## Looking through crystals of space group C222 that contain arsenic for the required formation energy

This search covers 11 crystals of space group C222 that contain arsenic. The target is a formation energy of -0.16 eV/atom, with a tolerance of 0.02 eV/atom, and I calculate the candidates singly with PBE in Quantum ESPRESSO.

Here is the mean atomic mass of every candidate, known in advance.

| candidate | mean atomic mass (u) |
|---|---|
| Al4Ga2As4PN | 49.3 |
| Al4Ga2SbAs4P | 58.3 |
| AlIn4BAs6 | 78.9 |
| Sr2Ni3CuAs4 | 71.5 |
| In3AsP2 | 80.2 |
| AlGa2As3 | 65.2 |
| Ga2Sb4As4PN | 80.9 |
| Sr2NiCu3As4 | 72.4 |
| AlGaIn4As6 | 83.8 |
| Ga2In4As4PN | 78.6 |
| AlIn4SbAs6 | 88.1 |

Earlier results for crystals of space group C222 that contain arsenic show that those with a higher mean atomic mass mostly have a higher formation energy, and I used this to guide my choice.

I started with Al4Ga2As4PN. Its formation energy comes out as -0.47 eV/atom.

Since the result is too low, I moved to AlGa2As3, whose mean atomic mass is higher at 65.2 u. The result is -0.39 eV/atom.

The value is too low. So the next pick is Ga2In4As4PN, whose mean atomic mass is higher, at 78.6 u. It gives -0.15 eV/atom.

I therefore ended the search here, since this is the crystal I set out to find.